This search looked for the biaxial strain in the (0001) plane at which AgOsS3 (R3c) had a strain normal to the plane of −1.788 %, within 0.300 %. All runs used PBE in GPAW. Only the settings -2, -1, +1 and +2 % were accessible to the calculations.

At +2 %, the first calculation gave −3.491 %. So far the value had been too low. It is established that a crystal that is stretched in a plane usually gets thinner across it, so −1 % was chosen for the next run, and it gave 1.692 %.

Drawing a straight line through the last two results gave about +1.0 % for the target. The run at +1 %, the nearest possible setting, gave −1.785 %. That met the target: at +1 %, the result was −1.785 %, after three runs in total.

For reference, the runs described above are given below in the order in which they were performed.

<table>
<tr><th>strain (%)</th><th>normal strain (%)</th></tr>
<tr><td>2</td><td>−3.491</td></tr>
<tr><td>−1</td><td>1.692</td></tr>
<tr><td>1</td><td>−1.785</td></tr>
</table>